Calculations with LDA in Quantum ESPRESSO 7.5, one candidate at a time, are used to find which of 15 crystals that contain nitrogen has an effective electron mass of 0.384 mₑ, within 0.010 mₑ. For each candidate, the minimum direct gap is available from earlier calculations, as listed here.

\begin{tabular}{lrr}
\hline
candidate & structure & minimum direct gap (eV) \\
\hline
ScAlGa2N4 & Cmmm & 0.5 \\
Si3N4 & Fd-3m & 3.4 \\
AlGaInN3 & P2\_1 & 1.8 \\
YScInN3 & Imm2 & 1.4 \\
B2PN & P-4m2 & 0.4 \\
CaMg2PN & P4/mmm & 0.3 \\
Li2CN2 & I4/mmm & 3.4 \\
AlBN2 & P-4m2 & 3.0 \\
BeCdNCl & P3m1 & 0.5 \\
CuPN2 & I-42d & 2.1 \\
GaAlN2 & R-3m & 2.8 \\
YGaN2 & R-3m & 2.2 \\
ScGaInN3 & C2/m & 1.9 \\
ScAlGaN3 & P3m1 & 1.9 \\
YScIn2N4 & P2/m & 2.2 \\
\hline
\end{tabular}

Earlier calculations on crystals that contain nitrogen show that the effective electron mass mostly increases with the minimum direct gap. This rule, which we apply only to crystals that contain nitrogen, guides the choice.

A calculation for ScGaInN3 comes first and yields 0.206 mₑ.

This is too low, so we turn to a crystal with a larger minimum direct gap: Si3N4, with 3.4 eV. It gives 0.388 mₑ.

This is the crystal we were looking for, so the search ends after two runs.